Finding the strain along [010] under uniaxial stress at which BaSnS2 (P2_1/c) reaches a given density

For BaSnS2 (P2_1/c), the strain along [010] under uniaxial stress is sought at which the density comes to 4.70 g/cm³ within 0.01 g/cm³. The runs use PBEsol in the unnamed plane-wave code. Calculations are available only at the following settings: -1, 0, +1 and +2 %.

The search begins at +2 %, with a result of 4.67 g/cm³. The value so far is too low. Since stretching a crystal usually lowers its density, the next run uses 0 %, which gives 4.74 g/cm³.

By a linear estimate, the target lies at about +1.1 %. The next run uses the nearest available setting, +1 %, and gives 4.70 g/cm³. This is within the tolerance, which ends the search after three runs.